Using PBEsol in GPAW 26.7.0, I searched for the biaxial strain in its plane at which the calculated ionisation energy of GaTe (single layer) equals 5.305 eV to within 0.006 eV. Calculations can be carried out only at the following settings: 0, +1.5, +3 and +6 %.

The first run, at +3 %, gave 5.264 eV. The result is too low, but one point cannot show the direction of change, so I added a run at 0 %. This gave 5.355 eV. A straight line through the last two runs reaches the target at about +1.6 %. The nearest available setting is +1.5 %, which gave 5.302 eV. The result agrees with the target within the tolerance, and the search was complete after three runs.